At which pressure does the lattice parameter c of Ag (R-3m) reach 20.864 Å, within 0.020 Å? We answer this with r2SCAN calculations in VASP. The available settings are 0, 2, 4 and 8 GPa, and no others can be used for a run.

We begin with 0 GPa, which gives 21.300 Å. The current value is too high, and since pressure usually shortens the lattice parameters, we choose 4 GPa for the next run. It yields 21.058 Å. The linear estimate from the two latest results is about 7.2 GPa. The closest setting to that is 8 GPa, which gives 20.862 Å. This is close enough to 20.864 Å, so the search is complete after three runs.

The table below lists every run described above, in the order in which it was made.

| pressure (GPa) | c (Å) |
|---|---|
| 0 | 21.300 |
| 4 | 21.058 |
| 8 | 20.862 |